Which of 10 crystals that contain tin reaches a maximum zone-centre phonon frequency without LO shift of 164.8 cm⁻¹, within 20.0 cm⁻¹? To answer this, I computed the maximum zone-centre phonon frequency without LO shift of one candidate at a time with MACE-MPA-0 in MACE. The table below gives the known mean atomic mass of every candidate.

```
candidate,structure,mean atomic mass (u)
PdSnSe,P2_13,101.4
TiSnO3,I4/m,42.9
Mn3Ga2Co6Sn,P-3m1,64.7
Ni2AuSn,Heusler,108.3
Si3SnS8,Pmmm,38.3
Si4SnC5,I-4m2,29.1
Ge4SnC,P2_1,70.2
CdSnN2,R3m,64.8
RuSnPb2O6,C2/m,73.0
MgCo6Sn6,P6/mmm,83.9
```

The choice of candidates was guided by earlier results for crystals that contain tin, in which a higher mean atomic mass was mostly accompanied by a lower maximum zone-centre phonon frequency without LO shift.

I started the search with Si4SnC5, whose maximum zone-centre phonon frequency without LO shift came out as 814.8 cm⁻¹.

The result lies above the target, which calls for a higher mean atomic mass. I took PdSnSe, at 101.4 u, and its calculation gave 171.2 cm⁻¹.

This agrees with 164.8 cm⁻¹ within the tolerance, so no further candidates needed to be examined.